We want to know the pressure for which the maximum atomic spin moment of RuWO5 (I4mm) comes to 0.96 μB within 0.01 μB. Calculations with rSCAN, carried out in VASP, will tell us. The structures entering these calculations come from an earlier relaxation with PBEsol. Only 0, 1.5, 3 and 6 GPa are available as settings for the runs, and any answer must be chosen from among them.

The first calculation, at 0 GPa, yields 0.99 μB.

Since the first run already sat at an end of the range and came out too high, the search can only move the other way. 1.5 GPa gives 0.96 μB. This meets the target of 0.96 μB within the tolerance, and the search is complete.